To find a crystal among 13 crystals of four elements with a mean nearest-neighbour distance of 2.32 Å, within 0.03 Å, the candidates were calculated one by one with LDA, using SIESTA.

The table below gives the mean atomic mass of every candidate, which was known beforehand.

| candidate | structure | mean atomic mass (u) |
|---|---|---|
| SrCaTi2O6 | Amm2 | 32 |
| Na3Ga2In3N6 | P-6 | 45 |
| YScIn2N4 | Pmm2 | 52 |
| Al4B4Sb5As3 | P3m1 | 62 |
| InTlPN | R3m | 91 |
| Al2In3Sb3As2 | Imm2 | 91 |
| KGaGeO4 | P6_3 | 35 |
| GaAg2BiO4 | P-3m1 | 70 |
| InCuAgSn | Pmn2_1 | 101 |
| LiZr2BiO6 | C2/m | 49 |
| TaNbW2S8 | Pmm2 | 75 |
| Nb2VCN2 | P-6m2 | 46 |
| Zn2Cd3Hg3Se8 | Cmm2 | 106 |

For crystals of four elements, a higher mean atomic mass had mostly coincided with a larger mean nearest-neighbour distance in earlier results, so candidates were selected with this in mind.

First, LiZr2BiO6 was calculated, with a result of 2.01 Å.

As the result lay below the target, GaAg2BiO4 was taken next for its higher mean atomic mass of 70 u, and it gave 2.08 Å.

The result was too low. A candidate with a higher mean atomic mass was therefore chosen, InTlPN at 91 u, and it gave 2.32 Å.

The search therefore ended with this crystal, which came within the tolerance of the target.